We ask at which share of Ga replaced by Al the formation energy of BeGa2O4 (P2_1/m) reaches -2.906 eV/atom, within 0.040 eV/atom, and answer with PBE calculations in the unnamed code. Runs are available at 0, 25, 50, 75 and 100 % and at no other setting.

We start at 50 % and obtain -2.461 eV/atom. Since the value exceeds the target and one run gives no direction, we add a run at 0 %. It returns -2.055 eV/atom. This step goes in the wrong direction. We switch to 75 %, on the opposite side, and obtain -2.668 eV/atom. Still short of the target, we push on in the same direction to 100 %, which gives -2.881 eV/atom. That meets the target of -2.906 eV/atom within the tolerance, and the search stops after four runs.

The next table gives each run from the description above in its original order.

```
share replaced (%)  formation energy (eV/atom)
50                                      -2.461
0                                       -2.055
75                                      -2.668
100                                     -2.881
```